The question was at which biaxial strain in the (100) plane the mean nearest-neighbour distance of ZrPbSeO2 (P4mm) reached 2.2840 Å, within 0.0008 Å. We answered it with PET-OMAD-S calculations in UPET. We could run the calculations at -2, -1, 0, +1 and +2 % and at no other settings.

The first run was at 0 %. It gave 2.2823 Å. Stretching a crystal usually moves its atoms apart. The value so far was too low, so this fixed the side to search. We ran +2 % and obtained 2.2875 Å. A linear estimate put the target at about +0.7 %. The next run used +1 %, the nearest setting. Result: 2.2844 Å. This was within the tolerance. The search stopped.